**Finding the share of P replaced by N at which In2AsP (R3m) has the desired lattice parameter a**

Calculations with PBEsol, run in the unnamed plane-wave code, are used to find the share of P replaced by N that gives In2AsP (R3m) a lattice parameter a of 3.92 Å within 0.02 Å. Runs can be carried out at the following settings only: 0, 25, 50, 75 and 100 %.

At 100 %, the first calculation yields 3.86 Å. The first value, obtained at the extreme setting, falls short of the target. Only one side is left open, and the next run, with 50 %, gives 4.06 Å. A straight line through the last two runs reaches the target at about 85 %. The nearest setting available is 75 %, which gives 3.96 Å. Neither 75 % nor 100 % gives a result within the tolerance, although the target of 3.92 Å lies between them and no setting exists between the two. Of these, 75 % is closer, with 3.96 Å. By a straight line between the two results, the target would be reached at about 85 %.

All runs described above are listed below in the order in which they were made.

| share replaced (%) | a (Å) |
|---|---|
| 100 | 3.86 |
| 50 | 4.06 |
| 75 | 3.96 |